Which strain along [1-100] under uniaxial stress gives BN (P6_3/mmc) a band gap of 4.569 eV, within 0.010 eV, is the question here, and calculations with r2SCAN+rVV10 in VASP settle it. Only the settings 0, +1.2, +2.4 and +3.6 % enter the calculations, so the answer must come from among them.

We begin at +3.6 % and obtain 4.500 eV. With the first run at the edge of the range and its value too low, every remaining candidate lies on one side. The search turns to +1.2 % and obtains 4.657 eV. Drawing a straight line through the two latest results puts the target near +2.5 %. At +2.4 %, the closest setting on offer, the result is 4.575 eV. The value now falls within the tolerance, which ends the search after three runs.